This page records a search among 12 crystals of two elements for a density of 10.7 g/cm³, within 0.4 g/cm³. Each candidate is calculated in turn with PBEsol in VASP 6.6.1.

The candidates are listed with their known mean atomic mass.

<table>
<tr><th>candidate</th><th>structure</th><th>mean atomic mass (u)</th></tr>
<tr><td>ZnSe</td><td>P6_3/mmc</td><td>72.2</td></tr>
<tr><td>Cr3W</td><td>Fm-3m</td><td>85.0</td></tr>
<tr><td>Sc5Pb3</td><td>P6_3/mcm</td><td>105.8</td></tr>
<tr><td>Lu2Y</td><td>R-3m</td><td>146.3</td></tr>
<tr><td>TiAl4</td><td>I4/mmm</td><td>31.2</td></tr>
<tr><td>Ga3W2</td><td>P4/m</td><td>115.4</td></tr>
<tr><td>TaPt</td><td>P4/mmm</td><td>188.0</td></tr>
<tr><td>CrIr</td><td>P4/mmm</td><td>122.1</td></tr>
<tr><td>WMo7</td><td>P2/m</td><td>106.9</td></tr>
<tr><td>CoAg</td><td>NiAs type</td><td>83.4</td></tr>
<tr><td>CuAg3</td><td>P6_3/mmc</td><td>96.8</td></tr>
<tr><td>NiTc</td><td>P4/mmm</td><td>77.8</td></tr>
</table>

Previous calculations on crystals of two elements mostly show a higher density for those with a higher mean atomic mass. The search was guided accordingly.

For Cr3W, the first candidate, a density of 11.4 g/cm³ is calculated. With the result above the target, NiTc is calculated next, as its mean atomic mass of 77.8 u is lower. This yields 10.7 g/cm³. This crystal matches the target of 10.7 g/cm³ within the tolerance and is taken as the result of the search.